Target: an ionisation energy of 6.05 eV within 0.09 eV. Candidates: 9 films that contain bromine. Calculations: HSE06@PBE, GPAW, one at a time. All structures were first relaxed with LDA. For each candidate, the band gap is already available from earlier calculations:

```
candidate	crystal structure	film	band gap (eV)
Na4Br2O(001)	I4/mmm	14.5 Å	3.77
RbBr(110)	CsCl type	16.8 Å	4.98
NaYAsBr(11-20)	R3m	8.2 Å	2.36
Na2BrCl(11-20)	R-3m	11.9 Å	5.26
CsPbBr3(010)	Pnma	4.5 Å	4.06
K2BrCl(10-10)	R-3m	7.6 Å	3.82
MgSn2Br6(10-10)	P-31m	18.2 Å	2.64
Y3C2Br(11-20)	P-3m1	7.2 Å	1.09
RbGaBrF3(100)	–	7 Å, Br at the surface	5.49
```

For films that contain bromine, earlier results indicate that band gap and ionisation energy mostly rise together: a larger band gap usually means a higher ionisation energy. The next candidate is picked on this basis.

First, NaYAsBr(11-20). Result: 4.64 eV. The result falls short of the target. Next: K2BrCl(10-10), whose band gap is larger (3.82 eV). Result: 6.00 eV. This meets the target of 6.05 eV, so the search ends with this crystal.